We want to find the biaxial strain in the (001) plane at which the in-plane stress of CaLiN (Pnma) comes to 1.445 GPa, to within 0.300 GPa, and use PBEsol calculations in VASP 6.6.1 for this purpose. It is worth keeping in mind that the runs are limited to a fixed set of settings, namely -2, -1, +1 and +2 %.

At −1 %, the starting point, the result is −1.495 GPa. As more stretching needs more tensile stress, and the present value is too low, the search moves towards +2 %. With this setting we obtain 2.811 GPa. From a straight line through the two latest points, the target should lie near +1.0 %. The closest setting available, +1 %, yields 1.439 GPa. With this value inside the tolerance, the search is complete after three runs.